Search for a target formation energy among crystals that contain tungsten

The question considered is which of 14 crystals that contain tungsten reaches a formation energy of -0.548 eV/atom, with a tolerance of 0.070 eV/atom. The formation energy is computed candidate by candidate, with r2SCAN in VASP. The table below lists, for each candidate, the mean nearest-neighbour distance obtained in earlier calculations.

| candidate | structure | mean nearest-neighbour distance (Å) |
|---|---|---|
| Ca3WO6 | P2_1/c | 2.045 |
| VW3Si8 | Cmmm | 2.568 |
| IrWO4 | Cmmm | 1.972 |
| TaNbWC3 | I4mm | 2.191 |
| TiWSi2Ge2 | C2 | 2.533 |
| WP2 | I4/mcm | 2.339 |
| WMoSe6 | P4/mmm | 2.454 |
| RuW7 | Im-3m | 2.719 |
| NiWPb2O6 | I4/m | 2.084 |
| W2Si3Ge | Amm2 | 2.604 |
| VW3N5 | Cm | 2.028 |
| Ta2W2CN | P2/m | 2.137 |
| W3SeO12 | R-3 | 1.847 |
| IrRu5WMo | Amm2 | 2.681 |

Among crystals that contain tungsten, a larger mean nearest-neighbour distance has mostly gone with a higher formation energy in earlier results, and the search uses this as a guide.

1. The first calculation, for IrWO4, yields -1.533 eV/atom.
2. This result is too low. A crystal with a larger mean nearest-neighbour distance is therefore next. This is WP2, with a mean nearest-neighbour distance of 2.339 Å. It gives -0.091 eV/atom.
3. On a straight line through the last two points, the target corresponds to a mean nearest-neighbour distance of approximately 2.223 Å. The nearest remaining crystal, TaNbWC3 (2.191 Å), gives -0.396 eV/atom.
4. The straight line through the two most recent results reaches the target at a mean nearest-neighbour distance of about 2.117 Å. Ta2W2CN, whose mean nearest-neighbour distance of 2.137 Å is nearest, yields -0.432 eV/atom.
5. A straight line through the last two results puts the target at a mean nearest-neighbour distance of about 1.963 Å. Of the remaining candidates, VW3N5 comes nearest (2.028 Å) and gives -0.547 eV/atom.

This value lies within the tolerance, which identifies the crystal sought. The search stops after five runs.